Calculations with SOGGA in VASP are used to find the share of S replaced by Se at which the volume per atom of LuS (rock salt) comes to 19.9 Å³, to within 0.1 Å³. Calculations are available only at 0, 25, 50, 75 and 100 %.

A first calculation at 100 % yields 21.2 Å³. A value that is too high at the very edge of the range leaves only one direction open. Accordingly, 75 % is tried next, with a result of 20.6 Å³. On a linear estimate from the last two points, the target would be met at about 46 %. A run at 50 %, the nearest setting available, gives 19.9 Å³. With this result inside the tolerance, the search is complete after three runs.

The following table gives all runs in the order in which they were made.

```
share replaced (%)  volume per atom (Å³)
100                                 21.2
75                                  20.6
50                                  19.9
```